## Finding the pressure that gives Lu2AlAuSe5 (P3m1) a chosen lattice parameter c

This section finds the pressure at which Lu2AlAuSe5 (P3m1) has a lattice parameter c of 15.54 Å, within 0.02 Å. The runs use rev-vdW-DF2 in VASP. The available runs are limited to 0, 0.5, 1 and 2 GPa.

The first setting is 0 GPa. It gives 15.71 Å. So far the value is too high. It is known that pressure usually shortens the lattice parameters. The search therefore moves to 1 GPa, which gives 15.54 Å. This meets the target of 15.54 Å within the tolerance. The search is complete.